Finding a target mean nearest-neighbour distance among crystals that contain manganese

The goal is a crystal with a mean nearest-neighbour distance of 2.45 Å. A deviation of up to 0.01 Å is accepted. There are 12 crystals that contain manganese to choose from. We calculate them one by one with LDA in GPAW.

We already know the mean atomic mass of every candidate. The values are listed here.

```
candidate,mean atomic mass (u)
MnGaPt (P6_3/mmc),106.58
MnPt (CsCl type),125.01
Ti2MnAl2FePd2 (P-4m2),59.17
MnNi6Sn (P4/mmm),65.73
MnZn2Ni (P4/mmm),61.10
MnGaNi2 (I4/mmm),60.51
BaMn2P2 (P-3m1),61.83
TaMnAlCo (F-43m),80.45
MnCrGe2 (Heusler),63.05
MnGaSn (P4/nmm),81.12
MnAlPd2 (Heusler),73.69
MnNi (CsCl type),56.82
```

The choice follows a trend seen in earlier results for crystals that contain manganese. Those with a higher mean atomic mass mostly have a larger mean nearest-neighbour distance.

1. For Ti2MnAl2FePd2, the first candidate, the mean nearest-neighbour distance is 2.56 Å.
2. Since the result is too high, MnNi comes next. Its mean atomic mass of 56.82 u is lower. The calculation gives 2.45 Å.

This crystal meets the target of 2.45 Å. No more candidates need testing.